At what pressure does the Fermi velocity of Sb (bcc) reach 14.57 ×10⁵ m/s, to within 0.03 ×10⁵ m/s? We answer this with calculations using PBEsol+SOC in Quantum ESPRESSO. The setting cannot be varied freely here, because results can be obtained at 0, 1, 2 and 4 GPa and at no other values.

At 0 GPa, the starting point, the result is 14.22 ×10⁵ m/s. The value from the first run, made at an extreme setting, is too low. Because no setting lies further out on that side, the search must turn toward the others, and the next run, with 1 GPa, gives 14.39 ×10⁵ m/s. A linear estimate from the last two points puts the target at roughly 2.1 GPa, so the next run is at 2 GPa, the nearest setting we can use. It yields 14.56 ×10⁵ m/s. That is close enough to 14.57 ×10⁵ m/s to meet the tolerance, and the search is therefore finished.